Among 13 crystals that contain thallium, the aim is to find one with a maximum zone-centre phonon frequency without LO shift of 571 cm⁻¹, within 20 cm⁻¹, calculating one candidate at a time with PBE in the unnamed code. Values of the mean nearest-neighbour distance, known from earlier calculations, are collected below for all candidates.

| candidate | structure | mean nearest-neighbour distance (Å) |
|---|---|---|
| Tl6BiSb5 | P-4m2 | 2.9520 |
| Tl3AsSe3 | R3m | 2.7557 |
| Tl5BiSb4 | I-4m2 | 2.9544 |
| ZnGaTlO4 | R3m | 2.0235 |
| CsTlBrF2 | Imm2 | 2.5599 |
| YTlO3 | R32 | 2.2452 |
| CaTl | CsCl type | 3.3791 |
| Sc3Tl | Cu3Au type | 3.2078 |
| CsTlClF2 | Imm2 | 2.5303 |
| Al2GaTlSb4 | P-4m2 | 2.7303 |
| Tl2Te5 | I4/m | 2.9627 |
| Tl2SnCl6 | Fm-3m | 2.7286 |
| TlAuSnF6 | P3m1 | 2.1402 |

The choice of the next candidate draws on earlier results for crystals that contain thallium: there, a larger mean nearest-neighbour distance mostly accompanies a lower maximum zone-centre phonon frequency without LO shift.

First, YTlO3 is calculated, giving a maximum zone-centre phonon frequency without LO shift of 528 cm⁻¹. To bring the value up, the next candidate is TlAuSnF6, whose mean nearest-neighbour distance is smaller at 2.1402 Å. The result is 525 cm⁻¹. The result for TlAuSnF6 moved away from the target, against the rule of thumb, so mean nearest-neighbour distance is not all that counts. The search continues. Since the value is too low, a crystal with a smaller mean nearest-neighbour distance is chosen next. This is ZnGaTlO4, with 2.0235 Å, and it gives 573 cm⁻¹. Since the result is close enough to the target of 571 cm⁻¹, this is the crystal sought, found after three runs.